# Solution: choosing the pressure that gives AlGa5N6 (Cm) its wanted lattice parameter b

Problem: at which pressure does the lattice parameter b of AlGa5N6 (Cm) reach 3.1881 Å, within 0.0020 Å? Calculations with PBE in VASP answer this. Runs can be done only at 0, 2.5, 5 and 7.5 GPa.

Starting at 0 GPa, the result is 3.2030 Å.

The value so far is too high. Since pressure usually shortens the lattice parameters, the next setting is 5 GPa, which gives 3.1746 Å.

From the last two runs, a linear estimate gives about 2.6 GPa. Of the settings available, 2.5 GPa is nearest: 3.1884 Å.

The search therefore ends here, after three runs, with a result close enough to 3.1881 Å.